# Be2C (antifluorite): density controlled by biaxial strain in the (001) plane

To locate the biaxial strain in the (001) plane that brings the density of Be2C (antifluorite) to 2.34 g/cm³ (tolerance 0.01 g/cm³), we carried out a series of PBEsol calculations with VASP 6.6.1. Calculations are available only at the following settings: -3, -1.5, 0, +1.5 and +3 %.

The first run, at -1.5 %, gives 2.56 g/cm³.

Because stretching a crystal usually lowers its density, a value that is too high indicates on which side the target lies. The next run was therefore made at +1.5 % and yielded 2.41 g/cm³.

A straight line through the last two runs reaches the target at about +2.9 %. The nearest available setting, +3 %, gives 2.34 g/cm³.

The tolerance is thus satisfied, and the search terminates after three runs.